The aim was to find the thickness of a film with (100) faces at which the band gap of LiGeBO4 (I-4) reached 3.14 eV, within 0.07 eV. This was determined by calculations with r2SCAN in the unnamed code. At no setting other than 4.5, 6.8, 9 and 11.3 Å was a run possible.

At 4.5 Å, the starting point, the result was 2.83 eV. The first run, at an extreme setting, had fallen short of the target. With only one direction open, 9 Å came next. Its result was 4.12 eV.

The target lay between the results at 4.5 Å and 9 Å, so 6.8 Å, between the two, was tried next. It gave 3.13 eV. With this value inside the tolerance, the search was complete after three runs.